The minimum direct gap across crystals that contain aluminium and the search for a chosen value

Among 10 crystals that contain aluminium, the search is for a crystal with a minimum direct gap of 6.947 eV, within 0.200 eV, and the candidates are taken one by one and calculated with HSE06 using the unnamed plane-wave code. Structural relaxation had been performed earlier with r2SCAN, and the resulting crystal structures were used as they were.

For all candidates the mean atomic mass is known in advance, as the following table shows.

| candidate | structure | mean atomic mass (u) |
|---|---|---|
| AlAuS2 | I-42d | 72.02 |
| Al2O3 | Pna2_1 | 20.39 |
| Al2Ga2InAs5 | Imm2 | 68.28 |
| AlIn3As2P2 | R3m | 72.90 |
| ScAl2InO6 | Cm | 30.97 |
| AlCuSe2 | I-42d | 62.12 |
| AlGa2In2Sb5 | I-4m2 | 100.49 |
| AlN | zinc blende | 20.49 |
| Al7As5P2 | R3m | 44.67 |
| Al2Se3 | Immm | 58.18 |

Earlier results for crystals that contain aluminium show that those with a higher mean atomic mass mostly have a smaller minimum direct gap, and this trend guides the choice of candidates.

1. The first crystal calculated is Al7As5P2, which gives 2.959 eV.
2. Since this is too low, a crystal with a lower mean atomic mass is taken next: Al2O3, with a mean atomic mass of 20.39 u, which gives 7.005 eV.

Al2O3 meets the target with 7.005 eV, and the search ends after two runs.